For HfTiS4 (P2/m), the volume per atom depends on the pressure. The aim is a volume per atom of 19.36 Å³, within 0.08 Å³. We calculate it with PBE+D3(BJ) in VASP. Runs are possible at 0, 1, 2 and 4 GPa, and at no other setting.

The first setting is 0 GPa. It gives 19.80 Å³.

So far the result is too high. It is known that pressure lowers the volume per atom. The search therefore moves to 1 GPa. The value there is 19.33 Å³. This lies within the tolerance of the target, so the search ends.